This search covers 13 crystals that contain nitrogen. The target is an effective hole mass of 0.378 mₑ, within 0.040 mₑ. r2SCAN+rVV10 calculations in VASP are run for one candidate at a time.

The candidates and their minimum direct gaps, known from earlier calculations, are shown in the table below.

| candidate | minimum direct gap (eV) |
|---|---|
| GaB5P3N3 (Amm2) | 0.8 |
| AlB2PN2 (I-4m2) | 1.6 |
| LaHfNO2 (Pmma) | 1.7 |
| B3PN2 (R32) | 2.4 |
| Y3Sc2In3N8 (Cm) | 1.6 |
| LuMgNO (P4/mmm) | 1.3 |
| GaB2N3 (Cmcm) | 3.1 |
| Al2B4P3N3 (Amm2) | 1.5 |
| H2C4SN (P2_1/c) | 3.0 |
| Mg4HfN4 (P-43m) | 3.4 |
| GaIn2N3 (Cmcm) | 0.5 |
| Al5BN6 (R3) | 5.1 |
| AlB2SbN2 (Cm) | 1.4 |

Among crystals that contain nitrogen, a larger minimum direct gap mostly goes with a larger effective hole mass. The search uses this rule to choose the next candidate. The search begins with Y3Sc2In3N8, which gives an effective hole mass of 0.558 mₑ. The target is lower than this result. A candidate with a smaller minimum direct gap is therefore chosen. LuMgNO, at 1.3 eV, gives 0.298 mₑ. A straight line through the last two results puts the target at a minimum direct gap of about 1.4 eV. Of the crystals left, AlB2SbN2 comes nearest with 1.4 eV, and it gives 0.404 mₑ. The tolerance is met by this crystal. The search took three runs in total.